**Setting the strain normal to the plane of MgCdF4 (Cmmm) through the biaxial strain in the (010) plane**

I looked for the biaxial strain in the (010) plane at which the strain normal to the plane of MgCdF4 (Cmmm) reaches −0.56 %, within 0.10 %, by calculating it with PET-OMAD-S in UPET 0.3.1. Only -3, -1.5, +1.5 and +3 % can be used as settings.

The first run, at −3 %, gives 1.31 %. I found the value to be too high. As a crystal that is stretched in a plane usually gets thinner across it, the next setting to try was −1.5 %, and it gave 0.64 %.

A linear estimate from the last two points gives about +1.2 %, so I chose the nearest available setting, +1.5 %. This yields −0.63 %. This is within the tolerance of the target, so I stopped the search here.